Which of the crystals of three elements has the wanted shear modulus?

Which of 12 crystals of three elements has a shear modulus of 44 GPa, within 3 GPa? We calculate the shear modulus for one candidate at a time with PET-OMat-S in UPET.

Before starting, we gather the mean nearest-neighbour distances of the candidates from earlier calculations, as shown in the table below.

| candidate | mean nearest-neighbour distance (Å) |
|---|---|
| Al6Sb5P (Pm) | 2.590 |
| ZrNiSi2 (P4mm) | 2.440 |
| TaVRh2 (P4/mmm) | 2.679 |
| BaCaSi4 (P-3m1) | 2.673 |
| Al6Co2Pt (Immm) | 2.462 |
| In2Ni3Bi2 (C2/m) | 2.638 |
| Ga2CoCu (Pmn2_1) | 2.507 |
| NbGaO4 (Cmmm) | 2.004 |
| NiPdGe2 (Pmn2_1) | 2.441 |
| ZnCr2Te4 (spinel) | 2.702 |
| CdPb2Te3 (P-3m1) | 3.179 |
| CoHSe2 (Cmcm) | 2.072 |

Among crystals of three elements, a larger mean nearest-neighbour distance has mostly gone together with a lower shear modulus in earlier results. This helps us decide which candidate to try.

For the first candidate, NbGaO4, the calculation gives 93 GPa. To bring the result down, we choose Al6Sb5P, whose mean nearest-neighbour distance is larger at 2.590 Å. The calculation gives 30 GPa. The straight line through the last two results meets the target at a mean nearest-neighbour distance of about 2.460 Å, so Al6Co2Pt, with 2.462 Å, comes next. It gives 35 GPa. That is too low, so next comes a crystal with a smaller mean nearest-neighbour distance: ZrNiSi2, whose mean nearest-neighbour distance is 2.440 Å. It gives 58 GPa. That is too high, so next comes a crystal with a larger mean nearest-neighbour distance: NiPdGe2, whose mean nearest-neighbour distance is 2.441 Å. It gives 43 GPa. The value agrees with the target within the tolerance, and the search is complete after five runs.